Which crystal has an effective electron mass of 0.342 mₑ, within 0.010 mₑ? There are 11 crystals of space group P-3m1 to choose from. We calculate the effective electron mass for one at a time, with PW91 in FLEUR MaX-R8.1. The atomic positions and cells had already been relaxed with PBE.

The table lists the minimum direct gap for each candidate. These values come from earlier calculations.

<table>
<tr><th>candidate</th><th>minimum direct gap (eV)</th></tr>
<tr><td>ScInCu2O4</td><td>0.97</td></tr>
<tr><td>Ba2NF</td><td>1.66</td></tr>
<tr><td>AlGaCu2O4</td><td>1.94</td></tr>
<tr><td>AlInCu2O4</td><td>1.21</td></tr>
<tr><td>YIn2N3</td><td>0.79</td></tr>
<tr><td>YGa2N3</td><td>1.38</td></tr>
<tr><td>GaInCu2O4</td><td>0.85</td></tr>
<tr><td>ScGaCu2O4</td><td>1.35</td></tr>
<tr><td>Sc3C2I</td><td>0.65</td></tr>
<tr><td>Lu3C2I</td><td>0.41</td></tr>
<tr><td>Y3C2I</td><td>0.35</td></tr>
</table>

For crystals of space group P-3m1, earlier results link the two properties: a larger minimum direct gap mostly comes with a larger effective electron mass. This tells us which candidate to try.

Start with GaInCu2O4. Its effective electron mass is 0.448 mₑ. Too high. We move to a smaller minimum direct gap and choose Sc3C2I (0.65 eV). This gives 0.441 mₑ. The value exceeds the target. Next is Y3C2I, with a smaller minimum direct gap, namely 0.35 eV. The calculation gives 0.337 mₑ. This crystal meets the target of 0.342 mₑ. We stop after three runs.